The aim is to find, among 8 crystals of space group I-42m, one whose c-axis lattice thermal conductivity at 300 K is 61 W/(m K) within 2 W/(m K). Candidates are done one at a time, with PBEsol in VASP. The mean atomic mass of each candidate is already known:

```
candidate   mean atomic mass (u)
Al3InAs4                    61.9
Al2GaInP4                   45.3
InCd2AgSe4                  95.4
CaLi2SiO4                   18.3
Al3InSb4                    85.4
Al4As3N                     43.3
GaAl3N4                     25.8
Al2GaInN4                   36.8
```

The candidates are crystals of space group I-42m. In earlier results for such crystals, a higher mean atomic mass mostly went with a lower c-axis lattice thermal conductivity at 300 K. This rule guides the search.

1. The search starts with GaAl3N4, whose c-axis lattice thermal conductivity at 300 K is 92 W/(m K).
2. That is too high. The next candidate has a higher mean atomic mass. It is Al3InAs4, at 61.9 u, and it gives 19 W/(m K).
3. A straight line through the last two results puts the target at a mean atomic mass of about 41.1 u. Of the candidates left, Al4As3N is closest, at 43.3 u. It gives 24 W/(m K).
4. The result lies below the target. Next is Al2GaInN4, with a lower mean atomic mass of 36.8 u. It gives 60 W/(m K).

This crystal matches the target. The search ends after four runs.